For BaSr3O4 (Pm-3m), the task is to locate the biaxial strain in the (001) plane that gives a density of 5.260 g/cm³, with a tolerance of 0.020 g/cm³. The runs are done with rigid-ion Morse in LAMMPS 22 Jul 2025. The calculations can only be run at the following settings: -2, -1, 0, +1 and +2 %.

The search begins at 0 %, where the value is 5.338 g/cm³. Our current result is too high. We know from physics that stretching a crystal usually lowers its density. This points to +2 % as the next setting, and the calculation gives 5.162 g/cm³. The linear estimate from the last two runs is about +0.9 %. The nearest available setting is +1 %, and there the value is 5.249 g/cm³. With this value inside the tolerance, the search is complete after three runs.